**Finding the pressure that gives In2NiCu2Ag3 (R3m) a chosen mean nearest-neighbour distance**

This example asks at which pressure the mean nearest-neighbour distance of In2NiCu2Ag3 (R3m) equals 2.601 Å, to within 0.005 Å. We answer it by calculations in VASP 6.6.1 with r2SCAN. Calculations are available only at the following settings: 0, 5, 10, 15 and 20 GPa.

Our starting point is 0 GPa, which gives 2.629 Å. The value so far is too high. Since pressure usually brings the atoms closer together, the next setting should lie on the side this indicates, so we try 5 GPa. It gives 2.598 Å. The search therefore ends after two runs, since the result is within the tolerance. For exactly 2.601 Å, interpolation between the runs gives about 4.52 GPa.